For GeTe (R3m), we looked for the biaxial strain in the (0001) plane at which the strain normal to the plane was 0.780 %, give or take 0.100 %. We ran PBEsol in VASP at one setting after another. We could only run calculations at -1.6, -0.8, +0.8 and +1.6 %, so we limited the search to these settings.

At -1.6 %, the first calculation gave 1.504 %. We were too high at this stage. Since a crystal that is stretched in a plane usually gets thinner across it, we moved to +0.8 %, on the side that should correct this. That run gave -0.720 %. From the last two points, a straight line gave about -0.82 % for the target. The nearest available setting was -0.8 %. It gave 0.738 %. That result fell within the tolerance of the target, and we ended the search after three runs.